Calculations with r2SCAN in the unnamed plane-wave code are used to determine the strain along [0001] under uniaxial stress at which the volume per atom of AlGaIn2Sn8P4 (P-6m2) equals 24.235 Å³, within a tolerance of 0.010 Å³. Runs are available at -1.5, -0.75, 0, +0.75 and +1.5 % and at no other settings.

A first calculation is made at -1.5 %. The result is 24.010 Å³. Because the current value is too low and stretching a crystal usually gives it more volume, the setting is moved accordingly. The run at 0 % gives 24.132 Å³. From the last two runs, a linear estimate gives about +1.27 %. The next run is made at +1.5 %, the setting closest to it, with the result 24.235 Å³. With this value the target of 24.235 Å³ is met within the tolerance, and the search is finished.